Which share of S replaced by Se gives NiCuS2 (P3m1) a density of 6.3 g/cm³, within 0.1 g/cm³? To find out, we ran r2SCAN calculations in the unnamed plane-wave code at several settings. Only the settings 0, 16.7, 50, 83.3 and 100 % were available for the runs.

A first calculation at 50 % gives a value of 5.7 g/cm³. This is too low, and a single run does not show which way to go. A second run at 0 % gives 5.0 g/cm³. From a straight line through the latest two values, the target falls at roughly 93 %. Running the nearest setting, 100 %, gives 6.3 g/cm³. Since this matches the target of 6.3 g/cm³ within the tolerance, no further runs are needed.